## Which share of Si replaced by Ge brings the lattice parameter c of CoNi2Si6 (Immm) to its target value

The question for this part of the work was at what share of Si replaced by Ge the lattice parameter c of CoNi2Si6 (Immm) comes to 11.52 Å, within 0.01 Å. We answered it with PET-OMat-S calculations in UPET. The calculations could only be carried out at 0, 4.17, 8.33 and 16.67 %, so the answer has to be read from these settings.

A first run at 0 % yielded 11.41 Å.

After the first run, made at an extreme of the range, came out too low, the direction of the search was fixed, and the following run at 8.33 % produced 11.49 Å.

That step was in the right direction but fell short, and going on to 16.67 % gave 11.56 Å.

The settings 8.33 % and 16.67 % are neighbours, and the target of 11.52 Å lies between their results, yet both miss it by more than the tolerance allows. The closest result came from 8.33 %, at 11.49 Å, and a linear interpolation suggests the target would be reached at about 11.9 %.

The runs discussed in this report are summarised below, arranged in the order in which they were performed.

\begin{tabular}{lr}
\hline
share replaced (\%) & c (Å) \\
\hline
0 & 11.41 \\
8.33 & 11.49 \\
16.67 & 11.56 \\
\hline
\end{tabular}